Using PBE in VASP, we calculate the volume per atom of 12 crystals of space group Cm one at a time until one reaches 25.521 Å³, within 0.900 Å³. We start from the mean atomic mass of the candidates, which is known and listed here.

\begin{tabular}{lr}
\hline
candidate & mean atomic mass (u) \\
\hline
Ta5VC2N4 & 86.31 \\
Ge2BiSbTe2Se3 & 107.57 \\
Bi7As3 & 168.76 \\
HfSiCN & 58.15 \\
AlGa4Sb2As3 & 77.42 \\
Si3SnC2 & 37.83 \\
Mg4ZnHg3Te6Se2 & 105.49 \\
CdSnO2 & 65.78 \\
AlGa5In2As8 & 75.29 \\
ZnGa2Cd2GeO8 & 45.02 \\
Al2GaInSiO8 & 30.35 \\
Cd2TeSe & 107.85 \\
\hline
\end{tabular}

For crystals of space group Cm, earlier results indicate that the volume per atom is mostly larger where the mean atomic mass is higher. This relation helps in choosing which candidate to try.

The first candidate is Si3SnC2, and its volume per atom comes out as 16.250 Å³. As the value is too low, the next candidate should have a higher mean atomic mass. For AlGa4Sb2As3, with 77.42 u, the calculation gives 26.094 Å³. The search thus ends with this crystal, which matches the target of 25.521 Å³ within the tolerance. In total it took two runs.